The aim is a crystal with a formation energy of −0.931 eV/atom, within 0.090 eV/atom, chosen from 12 crystals of two elements. Candidates are calculated one by one with rVV10 in VASP.

The table below lists the mean atomic mass of each candidate, which is already known.

```
candidate,mean atomic mass (u)
MoO3 (Pnma),36
VSe2 (P-3m1),70
Cr3Pt (Pm-3n),88
ZnS (wurtzite),49
BN (Fmm2),12
AgF2 (Pbca),49
GeTe (zinc blende),100
MoO3 (P2_1/c),36
PdSe2 (Pa-3),88
AlN (P-6m2),20
WTe2 (Pmn2_1),146
AuF2 (Pbca),78
```

Earlier results tell me that, for crystals of two elements, the formation energy mostly follows the mean atomic mass. This guides which candidate I try next.

I start with BN, whose formation energy comes out at −1.344 eV/atom. Since the value lies below the target, I choose a crystal with a higher mean atomic mass. This is MoO3 (Pnma) (36 u), which gives −2.110 eV/atom. Contrary to what the rule of thumb suggests, MoO3 (Pnma) is further from the target than before. The mean atomic mass alone does not settle the matter, so I go on. Since the value lies below the target, I choose a crystal with a higher mean atomic mass. This is PdSe2 (88 u), which gives −0.242 eV/atom. From a linear estimate based on the last two results, the target should lie near a mean atomic mass of 69 u. The closest remaining candidate is VSe2 (70 u). It gives −0.630 eV/atom. That is too high, so I turn to a crystal with a lower mean atomic mass: ZnS, at 49 u. It gives −0.913 eV/atom. That is within the tolerance, so this is the crystal I was looking for.